## Matching a wanted mean nearest-neighbour distance within a set of crystals that contain zinc

This brief records a search among 12 crystals that contain zinc for a mean nearest-neighbour distance of 2.39 Å (tolerance 0.05 Å). Each candidate is calculated in turn with the unnamed code at the rVV10 level.

For all candidates, the mean atomic mass is available in advance, as follows.

| candidate | structure | mean atomic mass (u) |
|---|---|---|
| ZnSnTeSe | Pm | 97.7 |
| ZnPbTeSe | R3m | 119.8 |
| ZnHg2S3 | P1 | 93.8 |
| ZnS | P6_222 | 48.7 |
| ZnCdC2N4 | R-3m | 32.2 |
| ZnWO4 | I4_1/a | 52.2 |
| ZnGeO2 | P2_1/m | 42.5 |
| ZnSn3O4 | P4mm | 60.7 |
| ZnO | P4/nmm | 40.7 |
| ZnSi2H6 | P2_1/c | 14.2 |
| ZnCoTe2 | P-4m2 | 94.9 |
| ZnCdO2 | P4mm | 52.4 |

The selection is guided by a trend seen in earlier results for crystals that contain zinc: those with a higher mean atomic mass tend to have a larger mean nearest-neighbour distance.

The first candidate is ZnSi2H6, with a mean nearest-neighbour distance of 1.60 Å. The result is too low, so a crystal with a higher mean atomic mass is taken next: ZnSn3O4, with a mean atomic mass of 60.7 u. It gives 2.18 Å. The last value being too low, ZnHg2S3 follows, with a higher mean atomic mass of 93.8 u. It returns 2.38 Å. This is the crystal that was sought, and the search ends here.